Among 12 crystals of space group P6_3/mmc, a crystal with a mean nearest-neighbour distance of 1.85 Å within 0.03 Å is sought. The candidates are calculated one after another with PBEsol in Quantum ESPRESSO. The mean atomic mass is already known for each candidate and is listed in the following table.

| candidate | mean atomic mass (u) |
|---|---|
| KAuO | 84.0 |
| GaGeN2 | 42.6 |
| Co2Si | 48.7 |
| Ga2Sn | 86.1 |
| BaO | 76.7 |
| CoNi3 | 58.8 |
| Ba3BiN | 127.0 |
| LiInC | 44.6 |
| LaCuPb | 136.6 |
| Pt5B4 | 113.2 |
| GaHgO2 | 75.6 |
| CsO | 74.5 |

The choice of candidates was guided by earlier results for crystals of space group P6_3/mmc, according to which those with a higher mean atomic mass mostly show a larger mean nearest-neighbour distance.

A value of 2.89 Å is found for the first candidate, LaCuPb. The value is too high, and GaGeN2, having a lower mean atomic mass of 42.6 u, is therefore examined. It gives 1.86 Å. The target of 1.85 Å is reached within the tolerance, and the search was completed after two runs with this crystal.